Screening of selenium-doped crystals for a target maximum gap near the Fermi level

It is to be found which of 9 selenium-doped crystals reaches a maximum gap near the Fermi level of 0.952 eV to within 0.100 eV. For this, HSE06 calculations in the unnamed plane-wave code are run on one candidate at a time.

Earlier calculations provide the change in volume per atom of every candidate, as shown below.

| candidate | crystal structure | defect | change in volume (%) |
|---|---|---|---|
| Sc2Ge2O7 | C2/m | Se-doped, cell of 33 atoms | 2.497 |
| Cu2ZnSnS4 | I-42m | Se-doped, cell of 32 atoms | 2.219 |
| Y2O3 | Ia-3 | Se-doped, cell of 40 atoms | 2.889 |
| MgCd2Hg2Te5 | I-4m2 | Se-doped, cell of 30 atoms | -1.181 |
| Sr2TaAlO6 | Fm-3m | Se-doped, cell of 40 atoms | 7.327 |
| CN | Pnnm | Se-doped, cell of 64 atoms | 3.369 |
| Sr2TiO4 | I4/mmm | Se-doped, cell of 35 atoms | 6.577 |
| Ga2S3 | P6_1 | Se-doped, cell of 30 atoms | 0.720 |
| Ag2HgGeTe3S | Cm | Se-doped, cell of 32 atoms | 0.494 |

Earlier results for selenium-doped crystals show that those with a larger change in volume per atom mostly have a larger maximum gap near the Fermi level. This trend is used to guide the choice of candidates.

A first calculation was made for Se-doped Cu2ZnSnS4, giving 1.309 eV. Since the result was too high, Se-doped Ga2S3 was chosen next for its smaller change in volume per atom of 0.720 %. A value of 2.871 eV was obtained. With Se-doped Ga2S3, the result moved in the wrong direction, contrary to the rule of thumb. The change in volume per atom alone is evidently not decisive, and the search was carried on. Since the result was too high, Se-doped MgCd2Hg2Te5 was chosen next for its smaller change in volume per atom of -1.181 %. A value of 0.992 eV was obtained. The result matches the target, 0.952 eV, and this crystal is accepted. The search is completed after three runs.